SiGe7 (P-43m): determination of the biaxial strain in the (111) plane that yields a specified strain normal to the plane

The target is a strain normal to the plane of −0.747 % ± 0.080 % for SiGe7 (P-43m). The biaxial strain in the (111) plane is varied, and each setting is evaluated with PET-OMAD-S in UPET 0.3.1. Calculations are available only at -1.6, -0.8, +0.8 and +1.6 %.

At −0.8 %, the first calculation yielded 0.420 %. Because a crystal that is stretched in a plane usually gets thinner across it, a result that is too high indicates on which side the next setting lies. +1.6 % was therefore run, giving −0.719 %. The target of −0.747 % is thereby met within the tolerance, and the search was stopped.